What biaxial strain in the (010) plane puts the Fermi velocity of Fe2NiPt (Pmmm) at 5.22 ×10⁵ m/s? Within 0.04 ×10⁵ m/s is good enough. We try settings one by one with LAK in VASP 6.6.1. We didn't relax the structures in this step. They'd been relaxed with PBEsol before. We can't pick any setting we like. We can run at -1.6, -0.8, 0, +0.8 and +1.6 %, and only there.

First run: -0.8 %. Result: 5.10 ×10⁵ m/s. We're below the target. Which way to move? One run can't say. So we try +0.8 %, and get 4.69 ×10⁵ m/s. A linear estimate from the last two runs says about -1.27 %. Closest available is -1.6 %. It gives 5.25 ×10⁵ m/s. That is within the tolerance. We stop here.